## Adjusting the share of Th replaced by Sc to reach a set lattice parameter a in Th (fcc)

To establish the share of Th replaced by Sc that gives Th (fcc) a lattice parameter a of 4.64 Å (tolerance 0.02 Å), a series of r2SCAN calculations was performed with VASP 6.6.1. Runs are available at 0, 25, 75 and 100 % and at no other settings.

The search started at 0 %, where the value obtained was 5.04 Å.

An extreme setting was used for the first run, and its value exceeded the target. The remaining candidates therefore all lay to one side of it. Moving to 75 % gave 4.74 Å.

The change was in the correct direction but insufficient, and we therefore proceeded to 100 %, which yielded 4.65 Å.

With this value inside the tolerance, the search was concluded.

For reference, the runs described above are summarised below in chronological order.

| share replaced (%) | a (Å) |
|---|---|
| 0 | 5.04 |
| 75 | 4.74 |
| 100 | 4.65 |